This search concerns CF4 (C2/c): which pressure gives an energy of the first bright exciton of 10.158 eV, within 0.040 eV? Each run is an HSE06+BSE calculation in VASP. Before these calculations, the structures were relaxed with HSE06+D3. The settings available for the runs are 0, 2, 4, 6 and 8 GPa, and no others.

The search opens with a run at 0 GPa, which gives 9.604 eV.

The value from the first run, made at the extreme setting, is too low. With only one direction left, we take 4 GPa next. The result is 10.151 eV. This is within the tolerance, so the search ends here.